This search looked for the strain along [111] under uniaxial stress at which PbTe (rock salt) had a mean nearest-neighbour distance of 3.2259 Å, within 0.0007 Å. All runs used PBEsol in the unnamed code. Runs could be carried out only at 0, +1.2, +2.4 and +3.6 %.

A first run was made at +3.6 %. It gave 3.2349 Å. The next setting followed from physics: stretching a crystal usually moves its atoms apart. As the value was too high, we ran +1.2 %, which gave 3.2256 Å. That result was close enough to 3.2259 Å, so the search stopped after two runs.